A search among crystals that contain phosphorus for a chosen maximum zone-centre phonon frequency without LO shift

Among 9 crystals that contain phosphorus, we look for a maximum zone-centre phonon frequency without LO shift of 419.1 cm⁻¹, within 7.0 cm⁻¹. Calculations with rev-vdW-DF2 in CP2K 2026.2 test the candidates one after another. Below is the volume per atom of each candidate, taken from earlier calculations.

```
candidate          volume per atom (Å³)
In3SbAsP (Imm2)                   30.74
Al2AsP (P-4m2)                    22.08
GeSnP2 (I-42d)                    23.54
ZnSnAsP (Pmm2)                    24.90
Al3InSbP3 (Pmm2)                  24.24
Cu3P (ReO3 type)                  21.34
B3AsP2 (Imm2)                     12.43
Ba2TlPCl2 (P-6m2)                 35.17
K2Pb2SbP (P3m1)                   35.56
```

A rule from earlier results applies to crystals that contain phosphorus. Those with a larger volume per atom mostly have a lower maximum zone-centre phonon frequency without LO shift. So the volume per atom guides the choice.

First up: B3AsP2, with a maximum zone-centre phonon frequency without LO shift of 791.0 cm⁻¹. Too high. We move to a larger volume per atom and pick In3SbAsP (30.74 Å³). The result is 274.4 cm⁻¹. Linear estimate: volume per atom near 25.61 Å³. Of the remaining crystals, ZnSnAsP is closest (24.90 Å³). The calculation gives 301.4 cm⁻¹. That is too low. So a crystal with a smaller volume per atom comes next: Cu3P, whose volume per atom is 21.34 Å³. It gives 423.1 cm⁻¹. This is close enough to 419.1 cm⁻¹. The answer is Cu3P, with 423.1 cm⁻¹, after four runs.